**A target band gap among crystals of two elements**

Calculations with HSE06@PBE in GPAW 26.7.0 are run on one candidate at a time to find which of 10 crystals of two elements has a band gap of 6.8 eV, within 0.2 eV. The geometries come from an earlier relaxation with LDA and were kept as they were for the present calculations.

The table below gives the mean atomic mass of each candidate, which was already known before the search began.

```
candidate,mean atomic mass (u)
SiGe3 (R3m),61.49
WO3 (P6/mmm),57.96
MoSn2 (P6_222),111.12
La2S3 (Pnma),74.80
SiO2 (P6_422),20.03
K2Te (P6_3/mmc),68.60
SiGe (Pmma),50.36
MgO (rock salt),20.15
ZrO2 (rutile),41.07
In2S3 (Imm2),65.16
```

In earlier results for crystals of two elements, a smaller band gap mostly appears together with a higher mean atomic mass, and the search used this relation to decide which candidates to calculate.

1. For SiGe, the first crystal tried, the result is 0.9 eV.
2. The result is too low. A crystal with a lower mean atomic mass is chosen next, namely SiO2, with 20.03 u, and the calculation gives 7.6 eV.
3. Drawing a straight line through the two most recent results places the target near a mean atomic mass of 23.65 u. The nearest remaining candidate is MgO (20.15 u), which yields 6.9 eV.

With this the search ended, since this crystal meets the target of 6.8 eV, after three runs in total.